Matching a target ionisation energy within films that contain antimony

Using SCAN in VASP 6.6.1, I calculate the ionisation energy of 12 films that contain antimony one at a time until one reaches 5.181 eV within 0.020 eV. The crystal structures used here had been relaxed beforehand with r2SCAN. Earlier calculations provide the band gap for all candidates, as follows.

\begin{tabular}{lrrr}
\hline
candidate & crystal structure & film & band gap (eV) \\
\hline
Ge2Sb2Te5(010) & Cm & 12.0 Å & 0.5 \\
AlGa2Sb3(11-20) & P3m1 & 8.8 Å & 0.8 \\
In3SbAs2(100) & I-4m2 & 4.4 Å & 1.2 \\
In3SbAsP(010) & Cm & 8.7 Å & 1.1 \\
GaInSb2(11-20) & R3m & 9.1 Å & 0.7 \\
AlIn2SbAs2(100) & Imm2 & 8.7 Å & 1.1 \\
AlSb(110) & zinc blende & 8.8 Å & 1.0 \\
InAlSb2(11-20) & P3m1 & 4.5 Å & 1.6 \\
Al3Ga2Sb5(100) & Imm2 & 4.4 Å & 1.4 \\
B3SbAs2(010) & Imm2 & 15.7 Å & 0.2 \\
Al2GaSb3(11-20) & P3m1 & 4.3 Å & 1.5 \\
Na3Sb(0001) & P6\_3/mmc & 19.1 Å & 0.9 \\
\hline
\end{tabular}

I choose the next candidate using a trend seen earlier for films that contain antimony: where the band gap is larger, the ionisation energy is mostly higher as well.

The search begins with AlIn2SbAs2(100). Its ionisation energy is 5.044 eV.

Since this falls short, the next candidate should have a larger band gap. I choose In3SbAs2(100), at 1.2 eV, and get 4.949 eV.

The rule of thumb fails for In3SbAs2(100): its result is further from the target. So the band gap does not settle it, and I keep searching. Since the value lay below the target, the next candidate was Al2GaSb3(11-20), which has a larger band gap of 1.5 eV, and its calculation returned 5.221 eV.

That is too high, so I take a crystal with a smaller band gap next: Al3Ga2Sb5(100), whose band gap is 1.4 eV. It gives 5.190 eV.

This is the crystal I was looking for, so the search ends here.